Which of 11 crystals with the Heusler structure has a density of 12.42 g/cm³, within 0.30 g/cm³? To find out, the density is calculated with PBEsol in VASP for one candidate at a time. The following table gives the mean atomic mass, known already, for all candidates.

```
candidate  mean atomic mass (u)
HfNi2Sn                   103.6
ZnNi2C                     48.7
MnPd2Sn                    96.6
MnW2Si                    112.7
Ni2AuSb                   109.0
TiNi2Sn                    71.0
CsNa2Bi                    97.0
ZrNi2Sn                    81.8
RuWMo2                    119.2
Ga2CuIr                    98.8
Sc2ZnCd                    66.9
```

For crystals with the Heusler structure, earlier results link a higher mean atomic mass to a higher density in most cases. The choice of the next candidate follows this rule.

The search starts with CsNa2Bi. Its density is 4.80 g/cm³. Below the target as it is, this result calls for a crystal with a higher mean atomic mass. The choice falls on RuWMo2, with 119.2 u, which gives 13.15 g/cm³. A linear estimate from the two latest results places the target near a mean atomic mass of 117.3 u. Among the remaining candidates, MnW2Si (112.7 u) is closest, and its result is 13.74 g/cm³. Contrary to the rule of thumb, MnW2Si lies further from the target than the previous candidate. The mean atomic mass alone does not decide the outcome, and the search goes on. Being too high, the value points to a lower mean atomic mass. Accordingly, HfNi2Sn (103.6 u) is calculated next, giving 11.59 g/cm³. According to a straight line through the two most recent results, the target corresponds to a mean atomic mass of about 107.1 u. Of the crystals not yet calculated, Ni2AuSb, with 109.0 u, lies nearest, and it gives 12.51 g/cm³. Since this falls within the tolerance, the search is complete and this crystal is the answer.